## Screening of crystals that contain molybdenum for a target effective electron mass

From 13 crystals that contain molybdenum, a crystal with an effective electron mass of 2.28 mₑ, within 0.06 mₑ, was sought. Each candidate was calculated individually with PBEsol in VASP 6.6.1.

The minimum direct gap of each candidate, known from earlier calculations, is listed below.

```
candidate          minimum direct gap (eV)
Nb2MoO8 (Cmm2)                       1.707
CaHfMoO6 (P312)                      2.845
MoSO6 (P42_12)                       0.331
Al2MoO6 (P-31m)                      2.195
BaCaWMoO8 (I-4)                      3.730
TaVMoO8 (Cm)                         1.531
BaSrWMoO8 (I-4)                      3.964
TiMoN2O2 (C2/m)                      1.584
Ba2ZnMoO6 (Fm-3m)                    2.382
Tl2MoO6 (P-31m)                      1.169
MoPb2O5 (C2/m)                       2.888
BaMgWMoO8 (I-4)                      3.157
Sr2CaMoO6 (Fm-3m)                    2.136
```

The choice was guided by earlier results for crystals that contain molybdenum, in which a larger minimum direct gap mostly went with a larger effective electron mass.

For TaVMoO8, the first crystal calculated, the result was 1.12 mₑ.

The next candidate, BaCaWMoO8, was chosen for its larger minimum direct gap of 3.730 eV, because the previous value was too low. It gave 2.32 mₑ.

With this result, the crystal that was looked for had been found.